## Finding the biaxial strain in the (0001) plane that gives La4Y2O9 (R3) a target minimum direct gap

The task was to determine at which biaxial strain in the (0001) plane La4Y2O9 (R3) has a minimum direct gap of 4.068 eV to within 0.005 eV. I answered it with PBEsol runs in the unnamed code. In this setup, runs are possible only at -1, -0.5, 0, +0.5 and +1 %.

At 0 %, the first result was 4.025 eV. With the value too low and only one run done, I chose +1 % as a probe. It gave 3.955 eV. The linear estimate from the two latest runs is -0.61 %. Taking the nearest setting, -0.5 %, I obtained 4.054 eV. The last step went the right way but not far enough, so I ran -1 % next. It gave 4.079 eV. This search stops without a setting that meets the tolerance. The target of 4.068 eV falls between the results of the adjacent settings -1 % and -0.5 %, and neither is close enough. The best available is -1 %, which gave 4.079 eV. A linear estimate between them places the target at about -0.78 %.